## Finding the thickness of a film with (001) faces that gives Al2Ni (Immm) the wanted mean nearest-neighbour distance

The question is simple to state: what thickness of a film with (001) faces gives Al2Ni (Immm) a mean nearest-neighbour distance of 2.537 Å, to within 0.001 Å? Calculations with PBEsol in VASP provide the answer. I can only run the calculation at the following settings: 4, 8, 12 and 16 Å.

I start with a run at 8 Å and obtain 2.543 Å.

The value is too high. With only one run I cannot tell in which direction to move, so I try 12 Å next and obtain 2.537 Å.

That is close enough to the target of 2.537 Å, and I stop after two runs.